**Screening of crystals of three elements for a chosen Debye temperature**

Here the question is which of 14 crystals of three elements reaches a Debye temperature of 363.9 K within 20.0 K, answered by calculating one candidate at a time with PET-OMat-S in UPET.

For reference, the table below lists the mean nearest-neighbour distance of all candidates, taken from earlier calculations.

<table>
<tr><th>candidate</th><th>structure</th><th>mean nearest-neighbour distance (Å)</th></tr>
<tr><td>Zn3TeS2</td><td>P3m1</td><td>2.40</td></tr>
<tr><td>HfNiPb</td><td>half-Heusler</td><td>2.69</td></tr>
<tr><td>RbGeBr3</td><td>cubic perovskite</td><td>3.02</td></tr>
<tr><td>Ga2PtRu</td><td>P4/mmm</td><td>2.64</td></tr>
<tr><td>LiPSe2</td><td>Cc</td><td>2.39</td></tr>
<tr><td>WMo2C3</td><td>Cm</td><td>2.20</td></tr>
<tr><td>Sc3GaN4</td><td>Cmmm</td><td>2.20</td></tr>
<tr><td>Au2GeSe3</td><td>Imm2</td><td>2.51</td></tr>
<tr><td>Cs2RbGa9</td><td>I-4m2</td><td>2.87</td></tr>
<tr><td>HfW5N6</td><td>P-6m2</td><td>2.18</td></tr>
<tr><td>ZrTi3Re8</td><td>P3m1</td><td>2.71</td></tr>
<tr><td>Co2PdPt</td><td>Pmmm</td><td>2.64</td></tr>
<tr><td>Mn3CoB4</td><td>Pm</td><td>1.98</td></tr>
<tr><td>Zr2SiN4</td><td>Imma</td><td>2.01</td></tr>
</table>

Since, for crystals of three elements, a larger mean nearest-neighbour distance has mostly been found together with a lower Debye temperature, this trend served as a guide for the choice.

Calculation starts with Mn3CoB4, which gives 792.0 K. The value lies above the target. The search therefore moves to Co2PdPt, whose mean nearest-neighbour distance of 2.64 Å is larger, and obtains 363.7 K. The search thus ends with this crystal, which meets the target within the tolerance.